**Target formation energy among crystals that contain tungsten**

Which of 12 crystals that contain tungsten has a formation energy of -0.60 eV/atom, within 0.07 eV/atom? Formation energy is calculated for one candidate at a time with PBE in Quantum ESPRESSO. Earlier calculations give the following mean nearest-neighbour distance for each candidate.

```
candidate  structure  mean nearest-neighbour distance (Å)
NbW6            C2/m                                2.745
RbWP2F        P4/mmm                                2.516
AlWN2           P3m1                                1.908
W3MoC4          Amm2                                2.202
WMo2       CdI2 type                                2.739
W3TeO12         Pmmm                                1.907
CrW3O12         Pmmm                                1.873
W2C             Pbcn                                2.114
W2Si          I4/mcm                                2.528
TiCo3Ni3W       Pmm2                                2.517
CrWN2          P-3m1                                2.085
PdWSi           I4mm                                2.566
```

Among crystals that contain tungsten, a larger mean nearest-neighbour distance has mostly gone with a higher formation energy in earlier results, and the search uses this. The first candidate is NbW6. Its formation energy is -0.04 eV/atom. Too high. Next candidate with a smaller mean nearest-neighbour distance: RbWP2F (2.516 Å), result -0.54 eV/atom. This is the crystal being searched for, and the search ends.